At what biaxial strain in the (0001) plane does the volume per atom of LiTi2BiO6 (R3) come to 11.08 Å³, within 0.03 Å³? Calculations with PBEsol in the unnamed code answer this. The available settings are limited to -2, -1, 0, +1 and +2 %.

Our first try is at +2 %, which gives 11.63 Å³. Our current value is too high, and stretching a crystal usually gives it more volume. The search therefore moves to +1 %, which gives 11.46 Å³.

A straight line through the last two runs reaches the target at about -1.2 %. The nearest setting available is -1 %, which gives 11.14 Å³. We are heading in the right direction, just not far enough yet. At -2 % the result is 10.98 Å³. Here the search finds no suitable setting. Neighbours -2 % and -1 % give results on either side of 11.08 Å³, and both are outside the tolerance. The best we can do is -1 %, at 11.14 Å³. Interpolating in a straight line between the two results, the target would be reached at about -1.4 %.